For Ti3NbO8 (C222), the biaxial strain in the (001) plane is varied until the strain normal to the plane equals -1.146 % within 0.100 %. Each run uses PBE in Quantum ESPRESSO. Only the settings -1, -0.5, +0.5 and +1 % are accessible to the calculations.

A first calculation at -1 % gives 1.114 %. With the result too high, the search turns to the side indicated by physics: a crystal that is stretched in a plane usually gets thinner across it. Accordingly, +0.5 % is run next and returns -0.564 %. A straight line through the two latest results gives about +1.02 %. The nearest setting that can be used is +1 %. It gives -1.130 %. This meets the target of -1.146 % within the tolerance, and the search is complete after three runs.